Tuning the in-plane stress of Sb2Te3 (R-3m) through the biaxial strain in the (0001) plane

The in-plane stress of Sb2Te3 (R-3m) should come to 1.953 GPa, within 0.200 GPa. Runs with r2SCAN+rVV10 in VASP 6.6.1 search for the biaxial strain in the (0001) plane that gives it. Settings are limited to -3, -1.5, +1.5 and +3 %.

The first run, at -1.5 %, gives -1.192 GPa.

More stretching needs more tensile stress. With the current value too low, the next setting is +1.5 %, which yields 1.056 GPa.

A straight line through the two latest runs hits the target at about +2.7 %. At +3 %, the nearest available setting, the result is 1.993 GPa.

The target, 1.953 GPa, is reached within tolerance, so the search ends here after three runs.